One candidate at a time, the mean nearest-neighbour distance of 11 crystals with the cubic perovskite structure is calculated with AM05 in Quantum ESPRESSO until one comes to 2.3303 Å within 0.0300 Å.

Listed below is the mean atomic mass of each candidate, known beforehand.

```
candidate	mean atomic mass (u)
CsGeBr3	89.1
BaZrO3	55.3
BaMoO3	56.3
CsGeCl3	62.4
CsGeI3	117.2
KZnF3	32.3
SrTiO3	36.7
KPtF3	58.2
RbCdF3	51.0
LiNbO3	29.6
KCdF3	41.7
```

The choice is guided by earlier results for crystals with the cubic perovskite structure: where the mean atomic mass is higher, the mean nearest-neighbour distance is mostly larger too. The first candidate is CsGeI3, with a mean nearest-neighbour distance of 3.1935 Å. As the value is above the target, BaMoO3 is chosen next for its lower mean atomic mass of 56.3 u. It yields 2.1715 Å. By a linear estimate, the target corresponds to a mean atomic mass of about 65.8 u. Of the remaining candidates, CsGeCl3 is closest at 62.4 u. Its result is 2.8489 Å. A straight line through the last two results puts the target at a mean atomic mass of about 57.7 u. Of those left, KPtF3 comes nearest (58.2 u) and gives 2.3409 Å. The search ends with this crystal, which meets the target after four runs.